**Density of VSiGe (Fdd2) as a function of strain along [100] under uniaxial stress**

Task: find the strain along [100] under uniaxial stress at which VSiGe (Fdd2) has a density of 6.255 g/cm³, within 0.004 g/cm³. The runs use r2SCAN in VASP. The available settings are -0.75, 0, +0.75 and +1.5 %, and no others.

At 0 %, the first run gives 6.223 g/cm³. So far the value is too low. Since stretching a crystal usually lowers its density, we move to -0.75 %. The result is 6.253 g/cm³. That is close enough. The search took two runs.